**The maximum zone-centre phonon frequency without LO shift of ScAl3O6 (P-3m1) as a function of pressure**

At which pressure does the maximum zone-centre phonon frequency without LO shift of ScAl3O6 (P-3m1) reach 757 cm⁻¹, within 3 cm⁻¹? I answer this question with calculations using PBE in VASP. The available data are limited to the settings 0, 4, 8 and 12 GPa.

At 0 GPa, the starting point, the result is 734 cm⁻¹. I began at one end of the range of settings, and the result there was too low. All remaining candidates lie on the opposite side, so the second run uses 8 GPa. It gives 775 cm⁻¹.

A linear estimate from the last two results places the target near 4.5 GPa. I therefore ran at 4 GPa, the closest setting available, which gives 756 cm⁻¹. This lies within the tolerance of the target, so I end the search here, after three runs.